For HfVCu2O4 (P4/mmm) I look for the pressure that brings the density to 9.3 g/cm³ within 0.1 g/cm³. The runs are PBEsol calculations done in VASP. For this question I am restricted to runs at 0, 4, 8 and 16 GPa.

At 0 GPa the result is 8.7 g/cm³. The value so far is too low. Since pressure raises the density, I move to 8 GPa, which gives 9.0 g/cm³. The linear estimate through the last two points is 16.0 GPa. Taking the nearest available setting, 16 GPa, I obtain 9.3 g/cm³. With this value inside the tolerance, the search is complete after three runs.